# Finding the share of S replaced by Se that gives WMoS4 (single layer) the film height we want

The question here is simple: which share of S replaced by Se gives WMoS4 (single layer) a film height of 3.15 Å, to within 0.02 Å? We answer it step by step with MACE-MPA-0 calculations in MACE. Each calculation has to use one of the settings listed here: 0, 25, 50, 75 and 100 %.

At 25 %, the first run comes out at 3.29 Å. Since the result is too high and one point tells us nothing about the direction, we add a run at 75 %. This gives 3.48 Å. We moved in the wrong direction. Going to the other side, at 0 %, gives 3.15 Å. This is within the tolerance, so the search ends here.

Here, in order, is the full list of runs that we have just worked through.

| share replaced (%) | height (Å) |
|---|---|
| 25 | 3.29 |
| 75 | 3.48 |
| 0 | 3.15 |